The aim here is to find the pressure at which Ta4Co6CuRh (Cm) has a lattice parameter a of 8.357 Å, give or take 0.002 Å. Each run uses SevenNet-l3i5 in SevenNet 0.13.0. For this, the options are 0, 1.5, 3 and 4.5 GPa, with nothing outside that list.

At 3 GPa, the first result is 8.371 Å.

The value so far is too high. Since pressure usually shortens the lattice parameters, the next run uses 4.5 GPa, which gives 8.357 Å. That is within tolerance of the target, so the search stops here after two runs.